The task is to find the share of Al replaced by B at which AlAs (zinc blende) has an entropy at 298 K of 25.16 J/(K·mol of atoms), to within 0.60 J/(K·mol of atoms). The answer is sought through PBEsol calculations in VASP. Calculations are available at the following settings only: 0, 25, 50, 75 and 100 %.

At 0 %, the starting point, the result is 27.66 J/(K·mol of atoms).

At the extreme setting used first, the value was too high. This leaves only the settings on one side to be tried. The run at 25 % gives 25.16 J/(K·mol of atoms). The result meets the target within the tolerance, and the search stops here, after two runs.